# BiSbO4 (Cmmm): steering its strain normal to the plane with the biaxial strain in the (001) plane

At which biaxial strain in the (001) plane does the strain normal to the plane of BiSbO4 (Cmmm) reach -1.07 %, to within 0.10 %? Calculations with PBEsol in VASP 6.6.1 answer the question. The available runs cover -1.6, -0.8, +0.8 and +1.6 % and nothing in between.

The search opens at -1.6 %, where the result is 1.27 %. So far the result is too high, and a crystal that is stretched in a plane usually gets thinner across it. That points the search toward -0.8 %, where the value becomes 0.61 %. Treating the change between the last two runs as linear, we expect the target near +1.24 %. The run at +1.6 %, the nearest available, gives -1.10 %. This lies close enough to the target to end the search.